# Search over strain along [0001] under uniaxial stress for the target volume per atom of SiGe (P3m1)

Target: a volume per atom of 21.62 Å³ for SiGe (P3m1), tolerance 0.03 Å³. Variable: strain along [0001] under uniaxial stress. Calculations: r2SCAN in GPAW. Calculations can be carried out for -2, -1, 0, +1 and +2 % only, and at no other setting.

The search starts at 0 %, which gives 21.48 Å³. The current value is too low. Since stretching a crystal usually gives it more volume, the next run uses +1 %. It gives 21.63 Å³. The result meets the target of 21.62 Å³ within tolerance. The search ends after two runs. Interpolated between runs, the value would be exactly 21.62 Å³ at roughly +0.93 %.